Using EAM in LAMMPS, candidates from 12 films with (11-20) faces are calculated in turn to find a surface energy of 1.450 J/m², within 0.040 J/m².

Known mean nearest-neighbour distance of the candidates, taken from earlier calculations:

| candidate | crystal structure | film | mean nearest-neighbour distance (Å) |
|---|---|---|---|
| Ni(11-20) | hcp | 7.5 Å | 2.4658 |
| TaCo2Cu(11-20) | P3m1 | 8.0 Å | 2.4508 |
| CoCu(11-20) | R-3m | 6.1 Å | 2.4800 |
| Al3Cu(11-20) | R-3m | 8.5 Å | 2.5851 |
| Ti(11-20) | P6/mmm | 4.6 Å | 2.8139 |
| FeNiPt(11-20) | P3m1 | 4.0 Å | 2.4998 |
| AlAg(11-20) | R-3m | 7.3 Å | 2.7739 |
| AgAu2Pd(11-20) | P-6m2 | 4.3 Å | 2.6701 |
| ZrTi2(11-20) | P-6m2 | 11.7 Å | 2.8317 |
| CoCu2(11-20) | CdI2 type | 6.2 Å | 2.4848 |
| Cu3Au(11-20) | R-3m | 6.7 Å | 2.5202 |
| AuPd(11-20) | R-3m | 4.2 Å | 2.6411 |

For films with (11-20) faces, earlier calculations found a lower surface energy mostly where the mean nearest-neighbour distance is larger. The next candidate is picked on that basis.

1. Starting with Ni(11-20): 2.028 J/m².
2. That is too high, so the next candidate should have a larger mean nearest-neighbour distance: AuPd(11-20), with 2.6411 Å, which gives 1.465 J/m².

This is the crystal sought, and the search ends.